### Volume per atom as the selection criterion among crystals of space group P6/mmm

This search looked for a volume per atom of 12.7 Å³, within 0.5 Å³, among 12 crystals of space group P6/mmm. The volume per atom was computed candidate by candidate with PBE in VASP. The mean atomic mass of each candidate was already known and is listed below.

```
candidate    mean atomic mass (u)
SrGa2                          76
NdTb2Mn11B4                    62
TiC2                           24
TbCr6Ge6                       70
LaNi3Sn2                       92
Pd6MoSi6                       69
SmMn6Ge6                       70
FeNiSn2                        88
NdCo4B                         65
YZn5                           69
BaAs2                          96
KNi2Hg9                       163
```

The choice of candidates followed a trend seen in earlier results for crystals of space group P6/mmm: where the mean atomic mass was higher, the volume per atom was mostly larger as well.

The first calculation, for YZn5, returned 17.2 Å³. The result lay above the target. The next candidate, NdTb2Mn11B4, had a lower mean atomic mass (62 u) and gave 13.2 Å³. This crystal met the target, so the search stopped here.